Goal: find the pressure that brings the mean nearest-neighbour distance of PbTe (rock salt) to 3.145 Å, give or take 0.002 Å. Method: LDA, code: CP2K 2026.2. Only 0, 0.5, 1, 1.5 and 2 GPa are available as settings for a run.

The first run, at 0 GPa, gives 3.177 Å. The current result is too high. It helps to recall that pressure usually brings the atoms closer together. Following that, we moved to 0.5 GPa, with a result of 3.166 Å.

The linear estimate from the two latest results is about 1.45 GPa. At 1.5 GPa, the nearest available setting, the result is 3.146 Å. That is close enough to 3.145 Å to count, so the search ends after three runs.